# Finding the share of Cu replaced by Pd at which Zr3Cu4Si2 (P-62m) reaches a given formation energy

Calculations with SevenNet-l3i5 in SevenNet are used to find a share of Cu replaced by Pd for Zr3Cu4Si2 (P-62m). At that setting, the formation energy should equal -0.72 eV/atom within 0.01 eV/atom. The choice of setting is limited. A run can be made at 0, 25, 50 and 75 % only.

At 75 %, the starting point, the value is -0.82 eV/atom. The value from the first run is too low. That run used the outermost setting, so nothing lies further in that direction. We therefore turn to 25 %, and obtain -0.62 eV/atom.

Drawing a straight line through the last two points, we expect the target near 50 %. The run at 50 %, the nearest setting, gives -0.72 eV/atom. This is within the tolerance. No further run is needed.

For reference, the runs are listed below in the order in which they were made.

| share replaced (%) | formation energy (eV/atom) |
|---|---|
| 75 | -0.82 |
| 25 | -0.62 |
| 50 | -0.72 |